Using GPAW 26.7.0 with LDA, we search for the biaxial strain in its plane at which the electron affinity of Ge2TeSe (single layer) equals 3.93 eV to within 0.02 eV. The settings open to us are limited to 0, +1.5, +3 and +6 %, so only these can be considered.

We start with +3 % and obtain 4.07 eV. We are too high so far, but one point alone does not show the direction. A run at 0 % gives 3.92 eV. This is within the tolerance, so the search ends here.